Among 14 phosphorus-doped crystals, we search for one with a substitution energy of 1.293 eV, within 0.200 eV, calculating each candidate in turn with PBE in Quantum ESPRESSO 7.5.

Earlier calculations already give the change in volume per atom of each candidate, listed below.

```
candidate,crystal structure,defect,change in volume (%)
TiSi4C5,R3m,"P-doped, cell of 40 atoms",3.07
MgZnO2,R-3m,"P-doped, cell of 32 atoms",5.78
WC,WC type,"P-doped, +0.5% biaxial strain in the (0001) plane, cell of 36 atoms",1.05
Ti2C,R-3m,"P-doped, cell of 36 atoms",2.23
MgZn5O6,P3m1,"P-doped, cell of 36 atoms",3.23
ZrTiN2,P4/mmm,"P-doped, cell of 32 atoms",3.73
BaSrTi2O6,P4mm,"P-doped, cell of 40 atoms",5.17
CsHSO4,P2_1/c,"P-doped, cell of 28 atoms",7.92
HfTiS4,Pc,"P-doped, cell of 24 atoms",0.03
TaSiC2,P6_3mc,"P-doped, cell of 48 atoms",0.67
Nb2WCN2,P3m1,"P-doped, cell of 24 atoms",3.44
Ti4C3,R-3m,"P-doped, cell of 28 atoms",3.07
InHO2,Pmn2_1,"P-doped, cell of 32 atoms",7.27
Li3LaSeC,P3m1,"P-doped, cell of 24 atoms",-1.06
```

In earlier results for phosphorus-doped crystals, candidates whose change in volume per atom is larger mostly have a substitution energy that is higher. This guides which one the search tries.

The first candidate is P-doped TaSiC2, and its substitution energy comes out at 0.573 eV.

The result falls short. The next candidate, P-doped WC, has a larger change in volume per atom of 1.05 % and yields 0.920 eV.

Too low. We turn to P-doped Ti2C, whose change in volume per atom is larger at 2.23 %, and obtain 0.623 eV.

Here the rule of thumb fails: P-doped Ti2C lands further from the target, and the change in volume per atom proves only a rough guide. The search continues. To raise the value, we try P-doped TiSi4C5, with a change in volume per atom of 3.07 %, which is larger. It returns 1.396 eV.

This is the crystal the search is after, found after four runs.